**The pressure at which H5C9SClO (P-1) reaches a target lattice parameter b**

The question here is which pressure gives H5C9SClO (P-1) a lattice parameter b of 8.820 Å, to within 0.020 Å. Calculations with HSE06+D3, run in VASP 6.6.1, are used to answer it. We can perform runs at 0, 1, 2, 3 and 4 GPa, but at no other settings.

We begin at 3 GPa, which yields 8.462 Å. The value so far is too low. Since pressure usually shortens the lattice parameters, the next run moves to 2 GPa, which gives 8.549 Å.

From the last two results a linear estimate of -1.1 GPa follows. The nearest available setting to this is 0 GPa, which gives 8.833 Å. The result lies close enough to the target of 8.820 Å, and the search stops after three runs.